Among 13 crystals of space group P2/m, a crystal with a volume per atom of 12.10 Å³ within 0.20 Å³ is sought. The volume per atom is obtained for one candidate after another from EAM calculations in LAMMPS. For all candidates, the mean atomic mass is available in advance, as given in the following table.

```
candidate   mean atomic mass (u)
AlW7                         164
Co2AgPd                       83
TiTaAg2                      111
W3Mo5                        129
NiCu2Au                       96
CoNi2Cu                       60
TaW5                         183
CoCu                          61
CoNiPt                       104
Co4NiCu2Pt                    77
FeCo3Ni4                      58
CoPd2Pt                      117
FeCo2Ni                       58
```

Within crystals of space group P2/m, earlier results show a larger volume per atom for most of those with a higher mean atomic mass. This serves as a guide in choosing among the candidates.

The search begins with FeCo2Ni. Its volume per atom is calculated as 11.15 Å³. Since the result falls short of the target, the next candidate should have a higher mean atomic mass. This is Co4NiCu2Pt (77 u), which gives 11.55 Å³. A straight line through the last two results puts the target at a mean atomic mass of about 103 u. Of the remaining candidates, CoNiPt comes nearest (104 u), and it gives 12.03 Å³. This crystal matches the target of 12.10 Å³ within the tolerance. The search ends after three runs.